Calculations with LDA in Quantum ESPRESSO 7.5, done one candidate at a time, are used to find which of 13 crystals that contain lanthanum has a bulk modulus of 188.4 GPa within 2.0 GPa. Earlier calculations give the mean nearest-neighbour distance of each candidate, as listed below.

| candidate | mean nearest-neighbour distance (Å) |
|---|---|
| LaH2 (fluorite) | 2.4073 |
| LaCd (CsCl type) | 3.3047 |
| LaSnPb2 (P4/mmm) | 3.3798 |
| LaP (rock salt) | 2.9693 |
| La4Sb3As (Pm-3m) | 3.1620 |
| La4SbAs3 (Pm-3m) | 3.0789 |
| LaS (rock salt) | 2.8844 |
| LaTl (CsCl type) | 3.3559 |
| La4AsP3 (Pm-3m) | 2.9859 |
| SrLaCu4Si4 (Cmmm) | 2.5297 |
| LaIn (CsCl type) | 3.3372 |
| LaB6 (Pm-3m) | 1.8362 |
| LaSc3As4 (Pm-3m) | 2.7892 |

Among crystals that contain lanthanum, a larger mean nearest-neighbour distance has mostly gone with a lower bulk modulus in earlier results, and the search uses this to choose. The first candidate is La4Sb3As, with a bulk modulus of 64.1 GPa. Since the result falls short of the target, LaB6 follows, its mean nearest-neighbour distance being smaller at 1.8362 Å. The result is 188.2 GPa. Here the crystal that was looked for is found, and no further candidates are needed.